Using PBEsol in the unnamed code, we calculate the maximum atomic spin moment of 11 crystals that contain samarium in sequence until one reaches 5.952 μB within 0.040 μB.

Below, each candidate is given with its density of states near the Fermi level from prior calculations.

```
candidate   structure  DOS within 0.2 eV of the Fermi level (states/eV per atom)
PaBa2SmO6       Fm-3m                                                      0.928
NdSmZn2       Heusler                                                      3.853
SmMn2Si2       I4/mmm                                                      2.048
Sm2TeS2         P-3m1                                                      3.070
SmCoSbF        P4/nmm                                                      2.643
Sm2AgAuSb4      P-4m2                                                      2.157
SmClO          P4/nmm                                                      2.390
NdSm        NiAs type                                                      6.852
SmGd        NiAs type                                                      4.779
SmCdPd          P-62m                                                      3.728
Li2NdSm       Heusler                                                      4.316
```

Guided by earlier results for crystals that contain samarium, in which the maximum atomic spin moment is mostly larger where the density of states near the Fermi level is higher, the search proceeds accordingly.

The search begins with NdSmZn2. Its calculated maximum atomic spin moment is 5.670 μB. Since the value lies below the target, we choose Li2NdSm, a crystal with a higher density of states near the Fermi level (4.316 states/eV per atom). It returns 5.963 μB. No further candidates need to be examined, since this crystal meets the tolerance.